# Looking through crystals of space group Immm for a set mean nearest-neighbour distance

The task is to find, among 8 crystals of space group Immm, one with a mean nearest-neighbour distance of 2.17 Å, give or take 0.02 Å. Each candidate is calculated in turn with PET-OMAD-S in UPET. For every candidate, the mean atomic mass is already known:

<table>
<tr><th>candidate</th><th>mean atomic mass (u)</th></tr>
<tr><td>La3Ge2N3O4</td><td>55.67</td></tr>
<tr><td>ZrV4N5</td><td>36.50</td></tr>
<tr><td>TiGe3O8</td><td>32.81</td></tr>
<tr><td>Zn2HgSe3</td><td>94.71</td></tr>
<tr><td>Sr2Hf2SiCl5</td><td>73.76</td></tr>
<tr><td>Hf2TiO6</td><td>55.65</td></tr>
<tr><td>NbW2C3</td><td>82.77</td></tr>
<tr><td>Sc4AlN5</td><td>27.68</td></tr>
</table>

Earlier results for crystals of space group Immm show a pattern. Those with a higher mean atomic mass mostly have a larger mean nearest-neighbour distance. That helps steer the search.

The first candidate is La3Ge2N3O4. Its mean nearest-neighbour distance comes out at 2.11 Å. The result is too low. The next pick is NbW2C3, with a higher mean atomic mass of 82.77 u. It returns 2.16 Å. It lies within the tolerance, so this is the crystal that was sought. The search took two runs.